I wanted to find the strain along [100] under uniaxial stress at which AlInAsP (Pmm2) had a minimum direct gap of 0.837 eV, to within 0.007 eV, and ran PBE calculations in ABINIT to find it. Runs were possible at -2, -1, 0, +1 and +2 % and at no other settings.

I started at -2 %, which gave 0.791 eV. The result from the first run, made at an end setting, was too low. Because no setting existed past that end, the search could only continue in one direction, and -1 % gave 0.838 eV. That was within the tolerance of the target, so the search stopped there.